Target: an effective electron mass of 0.11 mₑ within 0.02 mₑ. Candidates: 12 crystals of four elements. Calculations: vdW-DF-cx, SIESTA 5.4.2, one at a time. Structural relaxation was done separately, with PBEsol.

Values of band gap from earlier calculations are as follows.

```json
[
  {"candidate": "AlGa2InO6", "structure": "R3", "band gap (eV)": 2.6},
  {"candidate": "BaCaSn2O6", "structure": "P4/mmm", "band gap (eV)": 1.0},
  {"candidate": "Al4GaIn7N12", "structure": "P3m1", "band gap (eV)": 0.6},
  {"candidate": "KLaSn2O6", "structure": "P4/mmm", "band gap (eV)": 1.3},
  {"candidate": "ZrSnPb2O6", "structure": "P4/mmm", "band gap (eV)": 2.4},
  {"candidate": "BaHf2PbO6", "structure": "Pmm2", "band gap (eV)": 3.5},
  {"candidate": "YSc2GaN4", "structure": "C2/m", "band gap (eV)": 0.4},
  {"candidate": "NaAgH2O2", "structure": "Pma2", "band gap (eV)": 1.4},
  {"candidate": "Ca2TiSnO6", "structure": "P4/mmm", "band gap (eV)": 1.8},
  {"candidate": "Ba2SrSn3O9", "structure": "P4/mmm", "band gap (eV)": 0.7},
  {"candidate": "Ba2SrHf3O9", "structure": "Pmm2", "band gap (eV)": 3.6},
  {"candidate": "Na2Zn2SeC", "structure": "P4mm", "band gap (eV)": 0.6}
]
```

For crystals of four elements, earlier results indicate that band gap and effective electron mass mostly rise together: a larger band gap usually means a larger effective electron mass. The next candidate is picked on this basis.

Starting with Ba2SrSn3O9, the effective electron mass comes out as 0.15 mₑ.

The result exceeds the target. Next: Al4GaIn7N12, whose band gap is smaller (0.6 eV). Result: 0.09 mₑ.

This meets the target of 0.11 mₑ, so the search ends with this crystal.